Which of the crystals of space group Amm2 has the wanted maximum zone-centre phonon frequency without LO shift

The task is to find which of 9 crystals of space group Amm2 has a maximum zone-centre phonon frequency without LO shift of 379 cm⁻¹, within 40 cm⁻¹. The maximum zone-centre phonon frequency without LO shift is calculated for one candidate at a time, with LDA in SIESTA. From earlier calculations, the mean nearest-neighbour distance of each candidate is already known, and the values are listed below.

```
candidate	mean nearest-neighbour distance (Å)
GePN3	1.69
Pb2SeS	2.78
SiGe7	2.42
SiPN3	1.66
SnPbSbH	2.68
Ga3InAs4	2.46
SnPN3	1.73
TiWO5	1.87
SnPbSbCl	2.98
```

Within crystals of space group Amm2, those with a larger mean nearest-neighbour distance have in earlier results mostly shown a lower maximum zone-centre phonon frequency without LO shift, so the mean nearest-neighbour distance serves as a guide when choosing among the candidates.

We start with SiPN3 and obtain a maximum zone-centre phonon frequency without LO shift of 1144 cm⁻¹. That is too high, so the next candidate should have a larger mean nearest-neighbour distance: Ga3InAs4, with 2.46 Å, which gives 262 cm⁻¹. The linear estimate from the last two results is a mean nearest-neighbour distance of roughly 2.35 Å. Among those left, SiGe7, at 2.42 Å, is nearest, and its calculation gives 391 cm⁻¹. This crystal satisfies the target of 379 cm⁻¹, which ends the search.